## Selecting among films that contain carbon by their densities of states near the Fermi level

I ask which of 8 films that contain carbon has a density of states near the Fermi level of 0.439 states/eV per atom, within 0.010 states/eV per atom, and calculate the density of states near the Fermi level one candidate at a time with PBE in SIESTA 5.4.2. I start from the mean nearest-neighbour distance values of the candidates, known from earlier calculations and collected in the following table.

```
candidate          crystal structure                    film  mean nearest-neighbour distance (Å)
LaC2(110)                     I4/mmm                   5.5 Å                               1.7681
Si2C(110)                       Imma                   5.1 Å                               1.8357
MgTa6Ga2C3(10-10)                  –  8 Å, Mg at the surface                               2.3217
Hf2TiCN2(10-10)                P-3m1                  11.0 Å                               2.1220
Ta2GaC(10-10)                      –  8 Å, Ga at the surface                               2.2945
TiTaNbC3(010)                   Imm2                   4.4 Å                               2.1460
Ti4C3N(11-20)                   R-3m                   6.1 Å                               2.0116
Sr2AuC(001)                     Cmcm                  10.0 Å                               2.7398
```

In earlier results for films that contain carbon, candidates with a larger mean nearest-neighbour distance mostly showed a higher density of states near the Fermi level. I choose the next candidate accordingly.

I begin with Ta2GaC(10-10) and find a density of states near the Fermi level of 0.567 states/eV per atom.

The value lies above the target, so I select TiTaNbC3(010), with a smaller mean nearest-neighbour distance of 2.1460 Å. I find 0.438 states/eV per atom.

This crystal matches the target of 0.439 states/eV per atom within the tolerance, so it is the one I was looking for. The search took two runs.